# Adjusting biaxial strain in the (100) plane to reach a target mean nearest-neighbour distance for Cd3Br4Cl2 (P-1)

This section determines the biaxial strain in the (100) plane for which the mean nearest-neighbour distance of Cd3Br4Cl2 (P-1) is 2.685 Å within 0.001 Å. All runs use r2SCAN+D3(BJ) in VASP 6.6.1. Runs are available at -3.6, -2.4, -1.2 and 0 % and at no intermediate or further settings.

A first run at -1.2 % results in 2.700 Å.

It is known that stretching a crystal usually moves its atoms apart. With the current value too high, this points to -2.4 % as the next setting. The run gave 2.692 Å.

A linear estimate from the last two results gives about -3.5 %. The closest setting that can be used is -3.6 %, and it gives 2.685 Å.

Since this is close enough to 2.685 Å, the search is complete.